Among 13 crystals of space group P4_132, the aim is a lattice parameter a of 7.00 Å within 0.03 Å. Candidates are calculated one after another with PBE in VASP. For each candidate, the table gives the known mean atomic mass.

| candidate | mean atomic mass (u) |
|---|---|
| Cu | 63.55 |
| Cr3Fe2B | 46.41 |
| V2W3C | 110.90 |
| Fe2W3C | 112.54 |
| Mg3Ru2 | 55.01 |
| Cr3Al2B | 36.79 |
| Co2Mo3C | 69.62 |
| V3Ga2C | 50.71 |
| Fe2Mo3B | 68.39 |
| Ta3Mn2B | 110.59 |
| V3Re2B | 89.34 |
| V3Zn2C | 49.27 |
| Fe2Mo3C | 68.59 |

Guiding the choice is a trend seen in earlier results for crystals of space group P4_132: a higher mean atomic mass mostly goes with a larger lattice parameter a. A first calculation, for Fe2Mo3C, yields a lattice parameter a of 6.73 Å. Too low. Moving to a higher mean atomic mass, the next choice is Ta3Mn2B (110.59 u), which yields 7.08 Å. Too high. Moving to a lower mean atomic mass, the next choice is V3Re2B (89.34 u), which yields 6.78 Å. After three runs, the search ends without a match. The results and the guiding rule place the mean atomic mass of the wanted crystal between 89.34 u and 110.59 u, but no candidate not yet tried lies in that interval. Closest result: Ta3Mn2B, with 7.08 Å.